Among 10 crystals of space group P-6m2, the one with a bulk modulus of 28 GPa, within 1 GPa, is sought. The bulk modulus is calculated with PBE+D3(BJ) in GPAW 26.7.0 for one candidate at a time.

For each candidate, the volume per atom obtained in earlier calculations is shown below.

| candidate | volume per atom (Å³) |
|---|---|
| Al2TeSe | 27.432 |
| GaInTeSe | 29.618 |
| WMoTe2S2 | 20.389 |
| GaInTe2 | 32.121 |
| Mo3SnS8 | 18.334 |
| GaInS2 | 23.876 |
| WMo3S8 | 17.292 |
| GaInSe2 | 26.675 |
| Ga2TeS | 25.558 |
| WMoS4 | 17.328 |

For crystals of space group P-6m2, it is known from earlier results that a larger volume per atom is mostly accompanied by a lower bulk modulus. This trend is used to select the next candidate.

1. The calculation of Ga2TeS is carried out first and gives 31 GPa.
2. The last result exceeds the target. A candidate with a larger volume per atom is therefore calculated: Al2TeSe (27.432 Å³), which yields 29 GPa.

This crystal is therefore accepted as the one looked for, and the search is concluded.